Screening crystals that contain vanadium for a chosen formation energy

Aim: find which of 10 crystals that contain vanadium reaches a formation energy of -1.8185 eV/atom, give or take 0.0700 eV/atom. Method PBE, program VASP 6.6.1, one crystal at a time. The mean atomic mass is already known for every candidate:

\begin{tabular}{lrr}
\hline
candidate & structure & mean atomic mass (u) \\
\hline
V4SeS7 & R3m & 42.3 \\
VFeO4 & Cmmm & 28.5 \\
VPbSeO2 & P4/mmm & 73.8 \\
Er12V2In3 & I4/mmm & 144.3 \\
VMnAlCo & F-43m & 47.9 \\
TiV2MoO8 & Cmmm & 31.1 \\
Dy2V2Mn3Al12 & R-3m & 48.2 \\
HfV6Al6 & P6/mmm & 49.7 \\
HfNb2VN4 & P-6m2 & 58.9 \\
VMn2BAs & Cmcm & 49.3 \\
\hline
\end{tabular}

For crystals that contain vanadium, earlier results suggest that the formation energy is mostly higher where the mean atomic mass is higher. I pick candidates on that basis.

For HfNb2VN4, the first candidate, the formation energy is -1.1519 eV/atom. Since the value is too high, I pick VFeO4, whose mean atomic mass is lower at 28.5 u. Result: -1.7830 eV/atom. It matches -1.8185 eV/atom within the tolerance, so this is the crystal I wanted.